To identify which of 11 crystals that contain bromine has an effective hole mass of 0.30 mₑ within 0.05 mₑ, we calculate the candidates one at a time with PBEsol in VASP. For each candidate, the minimum direct gap is known from earlier calculations and appears in the table below.

| candidate | structure | minimum direct gap (eV) |
|---|---|---|
| TlGeI2Br | Cm | 0.86 |
| Mg4GeBr4 | P-43m | 0.62 |
| K2ScTlBr6 | Fm-3m | 2.70 |
| RbYBr2Cl2 | R3m | 4.08 |
| In3Br2Cl | P-6m2 | 0.86 |
| Na4BrCl3 | Pm-3m | 4.74 |
| RbBr2F | P4/mmm | 1.56 |
| Cs2Ge2BrCl5 | Cmmm | 0.50 |
| AuBr | I4_1/amd | 1.65 |
| Cs2LiBiBr6 | Fm-3m | 3.24 |
| Na5BrCl4 | R-3m | 4.14 |

Among crystals that contain bromine, a larger minimum direct gap mostly goes with a larger effective hole mass in earlier results. We use this trend to choose the next candidate.

For Na5BrCl4, the first candidate, we obtain an effective hole mass of 1.17 mₑ.

Since the result is too high, the next candidate has a smaller minimum direct gap. For AuBr (1.65 eV), we obtain 0.39 mₑ.

A linear estimate from the last two points suggests a minimum direct gap near 1.36 eV. The closest remaining candidate is RbBr2F, at 1.56 eV, giving 1.64 mₑ.

With RbBr2F, the result moves the wrong way, against the rule of thumb. This means minimum direct gap does not account for everything, and we go on with the search. Since the result is too high, the next candidate has a smaller minimum direct gap. For Cs2Ge2BrCl5 (0.50 eV), we obtain 0.06 mₑ.

The last two results place the target at a minimum direct gap of about 0.66 eV on a straight line. Nearest among the remaining crystals is Mg4GeBr4 (0.62 eV), which gave 0.30 mₑ.

The result identifies this crystal as the one sought.